The question is which shear strain between [100] and [010] brings the minimum direct gap of ZnSiN2 (Pna2_1) to 5.71 eV, within 0.01 eV. Calculations with DD-RSH-CAM in VASP answer it. Structure relaxation used a different method: HSE06. The available settings are 0, +1.8, +3.6 and +5.4 %. No others can be run.

Run one is at 0 %. It gives 5.89 eV. The first setting lay at the edge of the range. The resulting value was too high. The search could only continue in one direction. It continued with +3.6 %. The value there is 5.79 eV. The linear estimate from the last two runs is about +6.5 %. The closest setting on offer is +5.4 %. The result is 5.71 eV. This is close enough to 5.71 eV. The search is complete.